Finding the biaxial strain in the (0001) plane that gives LiAlS2 (P3m1) a target band gap

At what biaxial strain in the (0001) plane does LiAlS2 (P3m1) reach a band gap of 1.390 eV, to within 0.020 eV? Calculations with PBE in FLEUR MaX-R8.1 can settle this. Before these calculations, the structures had been relaxed with a different method, PBEsol. You can't pick an arbitrary value here. Runs are possible only at -3, -1.5, 0, +1.5 and +3 %.

The first run, at 0 %, gives 1.626 eV. Too high, but a single run doesn't show the trend. A second run at -3 % gives 1.816 eV. Drawing a straight line through the last two points puts the target near +3.7 %. The closest setting I can use is +3 %, and it gives 1.398 eV. That meets the target within the tolerance, and the search ends here.